The aim is to identify, among 17 crystals that contain oxygen, a crystal whose band gap is 5.0 eV within 0.3 eV. Calculations with r2SCAN in VASP are performed on one candidate at a time. Prior to these calculations, the structures were relaxed with r2SCAN+D3(BJ).

The mean atomic mass of each candidate is already known and is listed in the following table.

| candidate | structure | mean atomic mass (u) |
|---|---|---|
| PbO | Pbcm | 111.60 |
| SnO2 | P6_3mc | 50.24 |
| As3H5O10 | P-1 | 21.66 |
| ZnGa2SiO6 | P-6m2 | 32.89 |
| RuO4 | C2/c | 33.01 |
| CdHg3O4 | Pm | 97.27 |
| ZrMo2O8 | C2/m | 37.37 |
| AsP2H5O10 | P-1 | 16.77 |
| SnO | Pmn2_1 | 67.35 |
| CO2 | rutile | 14.67 |
| ZnCdSn2O4 | Pmm2 | 59.90 |
| MgSn5O6 | Cm | 59.49 |
| Mg2In2Te2O3 | P-3m1 | 64.61 |
| PtO2 | CdI2 type | 75.69 |
| ZnCdH4O4 | P2/m | 24.58 |
| SeCO | R3m | 35.66 |
| P3H5O10 | P-1 | 14.33 |

In crystals that contain oxygen, a higher mean atomic mass has usually been associated with a smaller band gap. This observation, limited to crystals that contain oxygen, guides the order in which candidates are examined.

1. The search begins with MgSn5O6, for which the calculation gives 0.9 eV.
2. The value lies below the target. The next candidate is therefore P3H5O10, with a lower mean atomic mass of 14.33 u, and its calculation yields 6.5 eV.
3. The last two results, taken along a straight line, suggest a mean atomic mass near 26.43 u. Among those not yet calculated, ZnCdH4O4 comes closest at 24.58 u. Its result is 2.6 eV.
4. According to a straight line through the two most recent results, the target corresponds to a mean atomic mass of about 18.27 u. The candidate closest to this value is AsP2H5O10, with 16.77 u, and it produces 5.1 eV.

The result matches the target of 5.0 eV, so this crystal is the one sought, found after four runs.